Finding the right pressure for a chosen band gap in Sr3SbAs (Pm-3m)

We look for the pressure that gives Sr3SbAs (Pm-3m) a band gap of 0.94 eV, within 0.01 eV. Each run is an HSE06 calculation in VASP. The crystal structures were relaxed beforehand with a different method, PBEsol. Runs were possible at a fixed set of settings only. These were 0, 0.5, 1, 1.5 and 2 GPa.

A first calculation at 0 GPa gives 0.79 eV.

The first run sat at one end of the range of settings, and its value was too low. That leaves only settings on one side. The next run uses 1 GPa. It gives 0.87 eV.

A linear estimate from the last two results points to about 1.87 GPa. We run the closest setting, 2 GPa, and get 0.94 eV.

The target is reached, and the search ends after three runs.